### Electron affinity among films that contain tellurium

Among 12 films that contain tellurium, the one sought has an electron affinity of 4.07 eV, allowing 0.04 eV. Its electron affinity is obtained candidate by candidate with PBEsol in VASP 6.6.1.

Each candidate's band gap, taken from earlier calculations, is shown in the following table.

```
candidate          crystal structure                     film  band gap (eV)
Ga4TeSe5(010)                      –  12 Å, Te at the surface          1.094
InCuTe2(110)                   I-42d                    6.5 Å          0.258
GaAgTe2(110)                   I-42d                    8.9 Å          1.209
Zn5TeSeS3(100)                  Imm2                    7.9 Å          1.497
Mg3Te2S(11-20)                  P3m1                   10.9 Å          2.262
Sc2GeTe3Se(100)                 Imm2                   14.3 Å          0.353
SnPb2Te2Se(10-10)              P-3m1                   15.4 Å          0.420
Mg4TeSe3(010)                     Cm                    6.4 Å          2.449
CdHg4Te5(100)                  I-4m2                    9.2 Å          0.695
BaTe(110)                  rock salt                   19.7 Å          1.166
Zn5TeSe2S2(11-20)                R3m                    7.9 Å          1.954
GeSnTeSe(010)                     Cm                    6.3 Å          0.464
```

For films that contain tellurium, earlier results show that the electron affinity is mostly smaller where the band gap is larger. This rule guides which candidate comes next.

The first candidate is InCuTe2(110), with an electron affinity of 4.58 eV. Since the result exceeds the target, Ga4TeSe5(010) follows, its band gap being larger at 1.094 eV. The result is 4.06 eV. Here the crystal that was looked for is found, and no further candidates are needed.